Selecting a crystal by phonon-limited resistivity at 300 K from among crystals that contain carbon

Which of the 14 crystals that contain carbon has a phonon-limited resistivity at 300 K of 72 μΩ cm, to within 1 μΩ cm? The phonon-limited resistivity at 300 K is calculated for one candidate at a time with r2SCAN in the unnamed plane-wave code.

Each candidate's Fermi velocity has already been calculated. The values are summarised in the table below.

| candidate | structure | mean Fermi velocity (×10⁵ m/s) |
|---|---|---|
| TaVC | P3m1 | 3.0 |
| ZrVC | R3m | 3.2 |
| TiVCN | P3m1 | 3.4 |
| NbC | NiAs type | 4.5 |
| Hf2InC | R3m | 6.6 |
| V2GeC | R3m | 2.9 |
| TaVC2 | P-3m1 | 3.6 |
| VMoC2 | P-3m1 | 3.0 |
| ZrNbCN | P3m1 | 4.9 |
| TaNbC2 | P-4m2 | 6.6 |
| Ti2CN | P-6m2 | 4.6 |
| VMoSiC | P3m1 | 2.6 |
| NbVCO | P3m1 | 3.4 |
| ZrHfC2 | P-6m2 | 6.3 |

Among crystals that contain carbon, a higher Fermi velocity has mostly gone with a lower phonon-limited resistivity at 300 K in earlier results. The search uses this to decide which candidate to try. The calculation for VMoC2, the first candidate, yields a phonon-limited resistivity at 300 K of 46 μΩ cm. Since the value is too low, VMoSiC is tried next because of its lower Fermi velocity of 2.6 ×10⁵ m/s. Its result is 71 μΩ cm. As this falls within the tolerance, the search ends with this crystal after two runs.